Which thickness of a film with (110) faces brings the work function of TiNiCu (I4mm) to 4.62 eV, give or take 0.01 eV? The calculations below, done with PBEsol in VASP, settle it. All calculations start from structures already relaxed with PBE. Settings other than 4.4, 6.6, 8.9 and 11.1 Å could not be run, so only those values are covered.

The first run, at 6.6 Å, gives 4.55 eV.

That is too low, and one run doesn't show which way to go, so the second run is at 4.4 Å. It gives 4.41 eV.

On the other side, at 8.9 Å, the result is 4.58 eV.

Since the change was in the right direction but too small, 11.1 Å comes next, with 4.62 eV.

With that, the target is met within tolerance and no further runs are needed.

The full list of runs, kept in the order they were carried out, is below.

| thickness (Å) | work function (eV) |
|---|---|
| 6.6 | 4.55 |
| 4.4 | 4.41 |
| 8.9 | 4.58 |
| 11.1 | 4.62 |